Using UPET with PET-OMAD-S, the bulk modulus is calculated for one of 12 crystals of space group I-42m after another, until one comes within 1.00 GPa of 84.23 GPa. Earlier calculations already give the mean nearest-neighbour distance for every candidate, as listed here.

| candidate | mean nearest-neighbour distance (Å) |
|---|---|
| ZnCu2GeS4 | 2.27 |
| HfCu4S4 | 2.30 |
| TlCd2AgSe4 | 2.62 |
| InCd2AgSe4 | 2.61 |
| AlCd2AgSe4 | 2.49 |
| GaCd2AgSe4 | 2.50 |
| Al4Sb3As | 2.55 |
| Cu3SbTe4 | 2.58 |
| Na4MgZn3As4 | 2.73 |
| TiCu2HgTe4 | 2.60 |
| VCu3S4 | 2.21 |
| ZnAg2SnS4 | 2.39 |

Among crystals of space group I-42m, a larger mean nearest-neighbour distance has mostly gone with a lower bulk modulus in earlier results. That is a useful guide for picking the next candidate.

The search starts with TlCd2AgSe4, which gives 49.22 GPa. Too low. Moving to a smaller mean nearest-neighbour distance, the next choice is HfCu4S4 (2.30 Å), which yields 84.84 GPa. The result falls within the tolerance, so this crystal is the answer and no more candidates need checking.